# A step-by-step search among crystals of space group P-31c for a target lattice parameter a

In this example we search among 10 crystals of space group P-31c. The goal is a lattice parameter a of 5.200 Å, within 0.030 Å. We run PBE+U calculations in VASP, one candidate after another. We already know the mean atomic mass of each candidate. They are shown in the table below.

```
candidate,mean atomic mass (u)
VTl5HgO6,105
YCrTeO6,40
LiAlCoF6,23
LiVPdF6,31
CaCrAgF6,35
CaCoAgF6,36
YCrSeO6,35
VCdAgF6,43
SrFePdF6,40
CaZnNiF6,31
```

Here is a useful pattern from earlier results. Among crystals of space group P-31c, the lattice parameter a is mostly larger when the mean atomic mass is higher. This guides the search. We start with VCdAgF6. The calculation gives 5.728 Å. The value lies above the target. The next candidate should have a lower mean atomic mass. LiAlCoF6 has 23 u, and it gives 4.956 Å. The target is higher than this. We move to a crystal with a higher mean atomic mass. That is CaCoAgF6, at 36 u. The result is 5.684 Å. The result is above what we want. We turn to LiVPdF6, which has a lower mean atomic mass of 31 u. Its calculation gives 5.208 Å. So this crystal matches the target of 5.200 Å. We can stop the search now.